I looked for the strain along [11-20] under uniaxial stress at which Sc5Al2N7 (R-3m) has a volume per atom of 10.36 Å³, allowing 0.01 Å³ either way, using PET-OMAD-S+D3(BJ) in UPET. Runs are possible only at the following settings: 0, +1.5, +3 and +4.5 %.

The first run, at 0 %, gave 10.08 Å³.

It is known that stretching a crystal usually gives it more volume. As the value was too low, the next run used +3 %, and the result was 10.26 Å³.

The last two runs, joined by a straight line, suggest about +4.7 %. At +4.5 %, the nearest setting available, the result was 10.36 Å³.

As this is within the tolerance, no further runs were needed. The search took three runs in total.